Adjustment of biaxial strain in the (100) plane to meet a density specification for Zr3HfC2N2 (Cm)

To find the biaxial strain in the (100) plane that brings the density of Zr3HfC2N2 (Cm) to 8.55 g/cm³ (within 0.02 g/cm³), a series of PBE calculations was run in VASP 6.6.1. Only the following settings can be checked: -1.5, -0.75, 0, +0.75 and +1.5 %.

The first run, at 0 %, gives 8.37 g/cm³. Current result: too low. It is known that stretching a crystal usually lowers its density. That points to −0.75 %, which gives 8.46 g/cm³.

Drawing a straight line through the last two results puts the target near −1.50 %. At −1.5 %, the nearest setting available, the result is 8.55 g/cm³. The result meets the target (8.55 g/cm³) within tolerance. Search complete.